GaAlN2 (R3m): finding the biaxial strain in the (0001) plane for a given mean nearest-neighbour distance

For GaAlN2 (R3m), which biaxial strain in the (0001) plane gives a mean nearest-neighbour distance of 1.8974 Å, within 0.0010 Å? Each run is a PET-MAD-S 1.6 calculation in UPET. The calculations can be done at -1.6, -0.8, 0, +0.8 and +1.6 % and at no other setting.

A first calculation at +1.6 % yields 1.9162 Å. Because stretching a crystal usually moves its atoms apart and the current value is too high, the next setting to try is 0 %. This yields 1.9042 Å. From the last two runs, a straight line puts the target at about -0.91 %. At -0.8 % the value is 1.8981 Å. The tolerance is met. The search stops here.